This study searches for the biaxial strain in its plane that brings the band gap of B2PN (single layer) to 1.89 eV, to within 0.03 eV, using WC calculations in Quantum ESPRESSO. Runs can be performed at -3, -1.5, 0, +1.5 and +3 %, and at no settings in between.

We start at +1.5 %, where the calculation yields 1.78 eV. To learn which way the value moves, a second run is made at 0 %, since the result so far is too low. This run gives 1.66 eV. According to a straight line through the previous two runs, the target lies at about +2.9 %. At +3 %, the setting closest to this, the calculation gives 1.88 eV. This is within the tolerance of the target, so the search ends here.